Selecting by density among crystals of space group C2/m that contain oxygen

Among 11 crystals of space group C2/m that contain oxygen, I wanted to find one with a density of 5.95 g/cm³, allowing 0.10 g/cm³. Rather than calculating all of them, I computed the density with SevenNet-0 in SevenNet 0.13.0 for one candidate after another.

The table below gives the mean atomic mass of every candidate, which was known before the search began.

```
candidate,mean atomic mass (u)
AlIn2Cu3O6,45.3
Sr4GeSnO8,47.8
Y2O3,45.2
SiPb3O8,64.8
LaAgW2O8,61.9
ZnSiO3,28.3
Ti3VO8,26.9
Ba2LaVO6,56.1
LaMg2TaO6,46.4
LuNiAg2O4,64.2
Li2NbBiO6,41.2
```

For crystals of space group C2/m that contain oxygen, previous results indicate that the density is mostly higher when the mean atomic mass is higher. This tells me which candidate to take next.

The search starts with Li2NbBiO6. Its density is 5.14 g/cm³.

The result is below the target. Moving to a higher mean atomic mass, I took Sr4GeSnO8, at 47.8 u, which gives 5.53 g/cm³.

A linear estimate from the last two results places the target near a mean atomic mass of 54.9 u. The closest remaining candidate is Ba2LaVO6 (56.1 u), which gives 5.96 g/cm³.

This crystal is the one sought, and three runs were enough to find it.